## A step-by-step screen of crystals that contain magnesium for a wanted minimum direct gap

Our question is which of 13 crystals that contain magnesium has a minimum direct gap of 4.021 eV, allowing a tolerance of 0.200 eV. We calculate the minimum direct gap with revTPSS in VASP, one candidate after another. We can draw on earlier calculations here, since they give the volume per atom of every candidate. The table that follows summarizes them.

| candidate | structure | volume per atom (Å³) |
|---|---|---|
| Mg4Te3Se | P-43m | 32.013 |
| NaMgBi | P4/nmm | 28.999 |
| NaMgSb | P4/nmm | 27.432 |
| MgSe | rock salt | 20.558 |
| CsMgBi | P4/nmm | 38.884 |
| Mg4ZrSi2SnN8 | P1 | 12.398 |
| MgCdTe2 | P3m1 | 34.635 |
| MgGeN2 | P2_1/c | 12.329 |
| MgCN2 | R-3m | 10.977 |
| MgZn2Hg2S5 | Imm2 | 22.732 |
| MgS | rock salt | 17.690 |
| MgCdSe2 | P3m1 | 27.837 |
| MgO | rock salt | 9.438 |

For crystals that contain magnesium, earlier results suggest that a larger volume per atom usually goes together with a smaller minimum direct gap. This gives us a useful hint about which candidate to try next.

1. A first calculation for MgCN2 gives 4.742 eV.
2. This is too high, so we next try a crystal with a larger volume per atom: MgS, whose volume per atom is 17.690 Å³. It gives 3.998 eV.

With this result we have found the crystal we were after, and no further calculations are needed. In total, the search for 4.021 eV took two runs.